## Screening films that contain tellurium for a target electron affinity

Among 12 films that contain tellurium, one with an electron affinity of 4.290 eV (within 0.040 eV) is sought. Candidates are calculated one after the other with PBE+D3(BJ) in GPAW. The structures used were not relaxed with the present method but had been relaxed earlier with PBEsol.

Values of band gap known from earlier calculations are listed below for each candidate:

```
candidate         crystal structure                     film  band gap (eV)
MgZnHgTe3(11-20)               P3m1                    9.0 Å            1.5
MgCdTe2(110)                  I-42d                   11.4 Å            1.9
Cd2Hg3Te4Se(100)               Imm2                    9.1 Å            0.9
Zn2TeSe(10-10)                    –   7 Å, Se at the surface            1.9
Zn3TeSe2(110)                     –  12 Å, Te at the surface            1.4
GaAgTeSe(11-20)                P3m1                    7.7 Å            1.1
Sb4Te5Se(010)                    Cm                    4.2 Å            1.3
BiSb3Te5Se(010)                  Cm                    8.5 Å            0.8
Cd4TeSe3(10-10)                   –  15 Å, Te at the surface            0.7
MgZn2Te3(11-20)                P3m1                    8.7 Å            2.1
InAuTe2(11-20)                 P3m1                    9.1 Å            0.9
HgTe(10-10)                  P3_121                    6.5 Å            0.5
```

The choice was guided by a trend seen in earlier results for films that contain tellurium: a larger band gap mostly comes with a smaller electron affinity.

The search begins with Zn2TeSe(10-10). Its electron affinity comes out as 3.768 eV. As the result is below the target, GaAgTeSe(11-20) was chosen next for its smaller band gap (1.1 eV). This gives 4.253 eV. This crystal meets the tolerance and is the one that was looked for.